Adjusting the biaxial strain in the (001) plane to reach a wanted mean nearest-neighbour distance in Cu2ZnSnS4 (I-42m)

Our target is a mean nearest-neighbour distance of 2.3562 Å for Cu2ZnSnS4 (I-42m), with a tolerance of 0.0007 Å. The quantity to vary is the biaxial strain in the (001) plane. Calculations are done with PBE in GPAW 26.7.0. Runs are possible only at the settings -0.8, 0, +0.8 and +1.6 %.

We begin at 0 %. The result is 2.3462 Å. Physics helps here: stretching a crystal usually moves its atoms apart. The current value is too low. So we move to +0.8 %. Its result is 2.3510 Å. From the last two points, a straight line predicts the target at roughly +1.67 %. We choose +1.6 %, which is closest. The result is 2.3559 Å. That is close enough to 2.3562 Å. No further run is needed.

All runs from this exercise are collected in the following table. The order is the order of calculation.

| strain (%) | mean nearest-neighbour distance (Å) |
|---|---|
| 0 | 2.3462 |
| 0.8 | 2.3510 |
| 1.6 | 2.3559 |